**Screening crystals of space group P-3m1 by effective electron mass**

The question was which of 11 crystals of space group P-3m1 has an effective electron mass of 0.466 mₑ, within 0.020 mₑ. The effective electron mass had to be calculated with GLLB-SC in GPAW for one candidate at a time. All structures had first been relaxed with PBE, and the calculations were made on those.

Earlier calculations provide the band gap for all of the candidates, which I list here.

\begin{tabular}{lr}
\hline
candidate & band gap (eV) \\
\hline
BaSrMg4P4 & 2.55 \\
YScAl2O6 & 7.07 \\
CaMg2Sb2 & 1.86 \\
SrZn2N2 & 1.39 \\
BaSrMg4As4 & 2.39 \\
Y2O3 & 7.51 \\
CsLi3O2 & 5.65 \\
Ba2NF & 3.60 \\
SrMg2N2 & 3.71 \\
Ca2NF & 4.03 \\
AlInCu2Se4 & 1.45 \\
\hline
\end{tabular}

Among crystals of space group P-3m1, a larger band gap has mostly gone together with a larger effective electron mass in earlier results, and this guided the search.

Starting with AlInCu2Se4, I obtained an effective electron mass of 0.154 mₑ. The result being too low, the next candidate was Ca2NF, which has a larger band gap (4.03 eV). It gave 0.453 mₑ. This is the crystal I was looking for, so the search ends here.